# Setting the biaxial strain in the (110) plane to reach a chosen volume per atom in Ba2ZrTiO6 (P4/mmm)

We want to find the biaxial strain in the (110) plane at which the volume per atom of Ba2ZrTiO6 (P4/mmm) reaches 13.612 Å³, within 0.060 Å³. We answer this with calculations using PBE in VASP 6.6.1. Only the following settings are possible for the runs: -3, -1.5, 0, +1.5 and +3 %.

The first run is at −1.5 %. It gives 13.858 Å³. It is known that stretching a crystal usually gives it more volume. The current value is too high, so the next setting was −3 %. This run gave 13.587 Å³. This meets the target. The setting is −3 %, and the value is 13.587 Å³. The search took two runs. If we interpolate between the runs, the value would be exactly 13.612 Å³ at about −2.86 %.